### Which shear strain between [1-100] and [11-20] gives C (P6_3/mmc) the wanted mean nearest-neighbour distance

The question for C (P6_3/mmc) is which shear strain between [1-100] and [11-20] gives a mean nearest-neighbour distance of 1.4266 Å within 0.0008 Å. Runs with rVV10 in the unnamed code settle it. The setting can take the values 0, +1.12, +2.25 and +3.38 %, and runs at intermediate settings are not possible.

The search begins at +1.12 %, which gives 1.4212 Å.

The first value is too low, and one point gives no direction. The run at +2.25 % returns 1.4163 Å.

From the last two runs, a linear estimate gives −0.1 %. At 0 %, the closest available setting, the result is 1.4262 Å.

With this, the target is met and the search is complete.